Finding the biaxial strain in the (0001) plane at which ZnO (wurtzite) attains a chosen maximum zone-centre phonon frequency without LO shift

I sought the biaxial strain in the (0001) plane at which the maximum zone-centre phonon frequency without LO shift of ZnO (wurtzite) reaches 530.79 cm⁻¹ within 1.00 cm⁻¹, using PBEsol calculations in the unnamed code. Calculations can be carried out only at the following settings: -2.4, -1.6, -0.8 and 0 %.

The first run, at −0.8 %, gave 538.97 cm⁻¹. The result is too high, but one point cannot show the direction of change, so I added a run at −1.6 %. This gave 548.05 cm⁻¹.

A straight line through the last two runs reaches the target at about −0.08 %. The nearest available setting is 0 %, which gave 530.23 cm⁻¹. This lies within the tolerance around the target of 530.79 cm⁻¹, so I ended the search after three runs.